Target formation energy −0.48 eV/atom, tolerance 0.02 eV/atom, among 12 crystals of space group P3m1 that contain selenium. Calculations one candidate at a time, PET-OMAD-S in UPET.

Known mean nearest-neighbour distance per candidate, taken from previous calculations:

```json
[
  {"candidate": "MgZnCd4Te4Se2", "mean nearest-neighbour distance (Å)": 2.6759},
  {"candidate": "Cd3TeSeS", "mean nearest-neighbour distance (Å)": 2.6063},
  {"candidate": "Zn3Hg3Se5S", "mean nearest-neighbour distance (Å)": 2.4936},
  {"candidate": "Cd3HgSe4", "mean nearest-neighbour distance (Å)": 2.6375},
  {"candidate": "ZnCd3Se4", "mean nearest-neighbour distance (Å)": 2.5612},
  {"candidate": "MgCdSe2", "mean nearest-neighbour distance (Å)": 2.5916},
  {"candidate": "Zn3CdSe2S2", "mean nearest-neighbour distance (Å)": 2.4003},
  {"candidate": "TiMoSeS", "mean nearest-neighbour distance (Å)": 2.4509},
  {"candidate": "Mg2Zn2SeS3", "mean nearest-neighbour distance (Å)": 2.3757},
  {"candidate": "Mg3Cd3Se5S", "mean nearest-neighbour distance (Å)": 2.5622},
  {"candidate": "Cd2HgSe3", "mean nearest-neighbour distance (Å)": 2.6379},
  {"candidate": "Cd4Pb2Te3Se3", "mean nearest-neighbour distance (Å)": 2.7535}
]
```

The choice of candidate relies on earlier results for crystals of space group P3m1 that contain selenium, in which a larger mean nearest-neighbour distance mostly came with a higher formation energy.

For TiMoSeS, calculated first, the result is −0.86 eV/atom. Since the value is below the target, Cd3HgSe4 follows, with its larger mean nearest-neighbour distance of 2.6375 Å. It gives −0.47 eV/atom. This crystal meets the target within tolerance, found after two runs. End of search.